This search targets a mean nearest-neighbour distance of 2.097 Å (within 0.001 Å) for TaSi4Ge2C3 (P3m1) by varying the pressure. All runs use rVV10 in the unnamed code. Calculations were feasible at 0, 0.5, 1 and 2 GPa and at no other setting.

At 0 GPa, the first calculation yields 2.101 Å.

At this point my result was too high. It is known that pressure usually brings the atoms closer together, so the next setting I chose was 1 GPa, and it yielded 2.097 Å.

The result agrees with 2.097 Å within the tolerance, which concluded the search. In total I made two runs.